# A worked search through lead-doped crystals that contain oxygen for a given substitution energy

The question is which of 14 lead-doped crystals that contain oxygen has a substitution energy of 3.92 eV, within 0.20 eV. It is answered by calculating the substitution energy of the candidates one by one, with PBEsol in the unnamed code. Earlier calculations have provided the change in volume per atom of all candidates. They are collected in the following table.

```
candidate	crystal structure	defect	change in volume (%)
Al2O3	R3m	Pb-doped, cell of 35 atoms	4.239
NaTiO2	R3m	Pb-doped, cell of 28 atoms	8.344
Ca2SnO4	Pbam	Pb-doped, cell of 28 atoms	1.431
InAgO2	R-3m	Pb-doped, cell of 28 atoms	2.471
MgO2	Pa-3	Pb-doped, cell of 48 atoms	3.979
Ba2SnO4	I4/mmm	Pb-doped, cell of 35 atoms	1.547
AlGaO3	R3c	Pb-doped, cell of 40 atoms	4.964
Cs4AgAu3O4	Fmm2	Pb-doped, cell of 36 atoms	2.078
Ca2NbBiO6	Amm2	Pb-doped, cell of 40 atoms	-0.487
Sr6TaO8	Fm-3m	Pb-doped, cell of 30 atoms	1.355
SrSc2O4	Cmcm	Pb-doped, cell of 42 atoms	2.300
Zn3Al2SnO8	Cm	Pb-doped, cell of 28 atoms	6.637
Ba3MoO6	C2/m	Pb-doped, cell of 40 atoms	-1.082
GeO2	P4_2/mnm	Pb-doped, cell of 24 atoms	6.055
```

From earlier results it is known that, for lead-doped crystals that contain oxygen, the substitution energy is mostly higher when the change in volume per atom is larger. This rule, which is limited to lead-doped crystals that contain oxygen, is followed here.

To begin with, the substitution energy of Pb-doped Ba3MoO6 is calculated. It is 3.42 eV. The value is too low. The next candidate is therefore Pb-doped Ca2NbBiO6, whose change in volume per atom of -0.487 % is larger, and 3.99 eV is found for it. This crystal is therefore the one that was looked for, and the search is complete.